Tuning the strain normal to the plane of TaVO5 (Pmn2_1) by varying the biaxial strain in the (100) plane

To find the biaxial strain in the (100) plane at which TaVO5 (Pmn2_1) has a strain normal to the plane of -1.0 % (within 0.2 %), I ran PET-OMat-S calculations in UPET. Calculations can only be done at -3, -1.5, +1.5 and +3 %.

The first run is at -3 % and gives 2.3 %. So far the value is too high. The next setting follows from the fact that a crystal that is stretched in a plane usually gets thinner across it, which points to +1.5 %. Its result is -1.1 %. That is within the tolerance, so the search stops here.